This section follows a search through 13 crystals that contain strontium for a formation energy of -0.629 eV/atom, with a tolerance of 0.100 eV/atom, where each candidate was calculated in turn with PBE in the unnamed plane-wave code. Previous calculations supply the volume per atom for all candidates, listed in the table that follows.

```
candidate,volume per atom (Å³)
SrCa3LiGaAs4 (Cm),25.304
SrCa2Ni3O6 (Cmmm),12.123
Sr4NbAlO8 (C2/m),13.972
SrFe2SnO6 (P4/mmm),11.349
Sr4As2O (I4/mmm),27.881
Sr4PdPb (Pmn2_1),37.276
Ba4SrZr5O15 (Cmmm),14.990
Sr2TiRuO6 (I4/m),12.256
BaSrCd4Sb4 (P2/m),32.394
NaSrHg2 (Heusler),29.686
Sr4In2PN (Amm2),30.511
BaSr3H6Se12N2 (P-6),23.095
SrNb2PbO6 (P4/mmm),13.509
```

Among crystals that contain strontium, a larger volume per atom has mostly gone along with a higher formation energy in earlier results, which served as a guide in this search.

1. Starting with Sr2TiRuO6, the calculation yields -2.479 eV/atom.
2. The value is too low, which points to a crystal with a larger volume per atom, and Sr4As2O, whose volume per atom is 27.881 Å³, yields -1.612 eV/atom.
3. Since the result lies below the target, the next candidate has a larger volume per atom. It is BaSrCd4Sb4, at 32.394 Å³, and it gives -0.537 eV/atom.

This crystal meets the target within the tolerance and ends the search.